Locating a crystal with a set band gap among crystals of space group R-3

Of 10 crystals of space group R-3, which reaches a band gap of 5.14 eV, within 0.10 eV? Calculations with PBE0@PBE in GPAW answer this, one candidate at a time. Before these calculations, each structure was relaxed with PBEsol. The following table gives the known mean atomic mass of each candidate.

```
candidate  mean atomic mass (u)
CaSnB2O6                  27.64
SrSnB2O6                  32.39
MgSnO3                    38.20
LiNbBr6                   72.41
RbBrF6                    34.92
SeICl                     80.44
MgSiS3                    29.71
Li8ZrO6                   16.18
MgSnB2O6                  26.06
CdSnO3                    55.82
```

Within crystals of space group R-3, earlier results show mean atomic mass and band gap mostly moving in opposite directions, a higher mean atomic mass with a smaller band gap. This guides the search. First candidate: SrSnB2O6. Its band gap comes out as 6.48 eV. The value lies above the target, so MgSnO3 is chosen for its higher mean atomic mass, 38.20 u. It yields 5.12 eV. This meets the target within the tolerance, so the search ends here with this crystal.